For ZrSnTe4 (single layer), the biaxial strain in its plane is to be found at which the mean nearest-neighbour distance equals 2.9178 Å to within 0.0010 Å. The question is answered by calculations with r2SCAN+D3(BJ), using the unnamed plane-wave code. No settings other than -0.8, 0, +0.8 and +1.6 % were considered in the calculations.

A first run is made at +1.6 %. It gives 2.9285 Å.
The next run used +0.8 %, which gave 2.9220 Å. This setting was chosen on the side indicated by physics, since stretching a crystal usually moves its atoms apart and the preceding value was too high.
By a linear estimate from the last two runs, the target lies at about +0.28 %. The run is made at the nearest available setting, 0 %, and gives 2.9153 Å.
Between the neighbouring settings 0 % and +0.8 % the result passes through the target 2.9178 Å, but neither setting gives a value within the tolerance. A straight line through the two results meets the target at about +0.30 %. The closer setting is 0 %, with 2.9153 Å.

In the table below, the runs described above are given in chronological order.

| strain (%) | mean nearest-neighbour distance (Å) |
|---|---|
| 1.6 | 2.9285 |
| 0.8 | 2.9220 |
| 0 | 2.9153 |